**Tuning the in-plane stress of GaIn3P4 (P-43m) by biaxial strain in the (111) plane**

Target: in-plane stress of GaIn3P4 (P-43m) equal to 3.1 GPa, within 0.3 GPa. The biaxial strain in the (111) plane needed is found from PBE calculations in VASP 6.6.1. Only the settings -2.4, -1.2, +1.2 and +2.4 % are available for calculation.

The search begins at -1.2 %, which gives -1.7 GPa. Because more stretching needs more tensile stress, and the value obtained so far is too low, the search was moved to +2.4 %. This run gave 3.0 GPa. This falls within the tolerance, so no further settings were tried.